This search covers 9 crystals of space group P-31m and looks for a transverse speed of sound of 1.36 km/s within 0.04 km/s, using PBE as implemented in VASP for one candidate after another. From earlier calculations we already know the volume per atom of every candidate. Here they are:

```
candidate  volume per atom (Å³)
BaNb2O6                    16.0
MnAs2O6                    10.9
Li2SnF6                    11.3
Hg2SnF6                    17.7
SrAs2O6                    13.0
PbAs2O6                    13.2
PbSb2O6                    15.3
CdAs2O6                    11.7
CaAs2O6                    12.0
```

Among crystals of space group P-31m, a larger volume per atom mostly goes with a lower transverse speed of sound, according to earlier results. This tells us where to look first. The first candidate is CaAs2O6. Its transverse speed of sound comes out as 3.80 km/s. Above target, so we go to Hg2SnF6, whose volume per atom is larger at 17.7 Å³. Result: 1.38 km/s. That is close enough to 1.36 km/s, and this crystal is the one we were after.